Target: an in-plane stress of 1.8 GPa for Ga2PbO4 (Cc), within 0.2 GPa. The setting varied is biaxial strain in the (001) plane, and each run is carried out with PET-OMat-S in UPET 0.3.1. Runs are possible at -1.5, -0.75, +0.75 and +1.5 % and at no other setting.

At -0.75 %, the initial run yields -1.0 GPa.

Because more stretching needs more tensile stress and the current value is too low, the workflow selects +1.5 % as the next setting. It returns 1.8 GPa.

The result is close enough to 1.8 GPa, and the search stops here after two runs.